### Finding the pressure at which MoB (I4_1/amd) reaches a target mean nearest-neighbour distance

Using r2SCAN+SOC in the unnamed plane-wave code, we search for the pressure at which the mean nearest-neighbour distance of MoB (I4_1/amd) equals 2.086 Å to within 0.001 Å. Here the choice is limited: a run can be performed at 0, 2, 4 and 6 GPa, and at no other setting.

We begin at 6 GPa, where the calculation yields 2.078 Å. So far the result is too low. Physics tells us that pressure usually brings the atoms closer together, and following that hint we move to 4 GPa, where the value comes out at 2.082 Å. The straight line through the two most recent runs crosses the target at about 2.0 GPa. Taking the closest available setting, 2 GPa, we find 2.085 Å. This meets the target of 2.086 Å within the tolerance, which brings the search to an end.